## Picking a candidate from crystals that contain phosphorus with a given maximum zone-centre phonon frequency without LO shift

Out of 12 crystals that contain phosphorus, the goal is one with a maximum zone-centre phonon frequency without LO shift of 417 cm⁻¹, within 8 cm⁻¹. Candidates are calculated one after another with PBEsol in GPAW.

From earlier calculations we already know the bulk modulus of each candidate:

```
candidate         bulk modulus (GPa)
NbSiP (P4/nmm)                 184.1
Cs2Mg2SbP (P4mm)                21.0
B4BiP3 (Amm2)                  139.4
Al3AsP2 (I-4m2)                 81.8
TaP (WC type)                  218.0
ScAlP2 (P-4m2)                  74.6
MoP (WC type)                  236.5
Cs4HgP2 (R-3m)                  14.3
ScCdPS (R3m)                    63.3
Al4AsP3 (P-43m)                 83.1
Al6As5P (Cm)                    74.7
Sr2PCl (R-3m)                   34.2
```

Looking at earlier results for crystals that contain phosphorus, the ones with a higher bulk modulus mostly show a higher maximum zone-centre phonon frequency without LO shift, so the bulk modulus serves as a guide in the choice.

1. Starting with TaP, the result is 368 cm⁻¹.
2. The result is below the target, so I moved to a crystal with a higher bulk modulus, namely MoP (236.5 GPa). That gives 412 cm⁻¹.

So this crystal is the one, found after two runs.